Going through crystals that contain aluminium to match a band gap

We're looking through 10 crystals that contain aluminium for a band gap of 3.3 eV, with a tolerance of 0.1 eV. The band gap of each candidate is calculated with WC in FLEUR as we go. One thing to keep in mind is that the structures were relaxed beforehand with a different method, LDA.

Already known for each candidate is its mean atomic mass, shown below.

<table>
<tr><th>candidate</th><th>structure</th><th>mean atomic mass (u)</th></tr>
<tr><td>TiAlWC</td><td>P-6m2</td><td>67.67</td></tr>
<tr><td>Al3BP4</td><td>P-43m</td><td>26.96</td></tr>
<tr><td>Al3AsP2</td><td>P3m1</td><td>36.30</td></tr>
<tr><td>TaMnAlIr</td><td>F-43m</td><td>113.77</td></tr>
<tr><td>AlBP2</td><td>P-4m2</td><td>24.93</td></tr>
<tr><td>HfTi3AlN3</td><td>P-3m1</td><td>48.89</td></tr>
<tr><td>ScAlInN3</td><td>P3m1</td><td>38.13</td></tr>
<tr><td>TaMnAlCo</td><td>F-43m</td><td>80.45</td></tr>
<tr><td>LuAlGa2S6</td><td>R3</td><td>53.38</td></tr>
<tr><td>Al3BN4</td><td>P-43m</td><td>18.47</td></tr>
</table>

So for crystals that contain aluminium, earlier results say the mean atomic mass and the band gap mostly move in opposite directions. A higher mean atomic mass tends to mean a smaller band gap, and we pick on that basis. The first candidate is TiAlWC, and it gives 0.0 eV. This undershoots. The search turns to Al3BN4, whose mean atomic mass is lower at 18.47 u. The result is 3.3 eV. Here we have it: this crystal is the one we wanted.